Among 10 crystals of space group P4/mmm, one with a density of 20.167 g/cm³ (tolerance 0.300 g/cm³) is sought. Each candidate is calculated in turn with PBE in SIESTA.

Already available for all candidates is the mean atomic mass:

```
candidate  mean atomic mass (u)
CsTi2InO6                  43.9
PtW                       189.5
BaFe2PbO6                  55.2
Ca2TaFeO6                  41.3
RbCd4As3                   95.0
InAu                      155.9
MgCdO2                     42.2
AgMo3                      98.9
NbInN2                     58.9
WMoO6                      47.0
```

For crystals of space group P4/mmm, earlier results link a higher mean atomic mass mostly to a higher density. The next candidate is picked accordingly.

First: NbInN2, giving 7.965 g/cm³. Too low. Next is PtW, whose mean atomic mass is higher (189.5 u). Result: 20.172 g/cm³. The result meets 20.167 g/cm³ within the tolerance, and this crystal is the one looked for.